**Finding the biaxial strain in the (0001) plane that gives Mg2ZnO3 (P-3m1) a chosen minimum direct gap**

The biaxial strain in the (0001) plane is varied until the minimum direct gap of Mg2ZnO3 (P-3m1), calculated with PBEsol in VASP, lies within 0.008 eV of 3.282 eV. The choice is limited to -2.4, -1.6, -0.8 and 0 %, since runs are possible only there.

The first result, at −0.8 %, is 3.183 eV.

The value is too low. With one run the direction is unknown, so a second is made at −2.4 %, giving 3.281 eV.

The result is within the tolerance, and no further run is needed.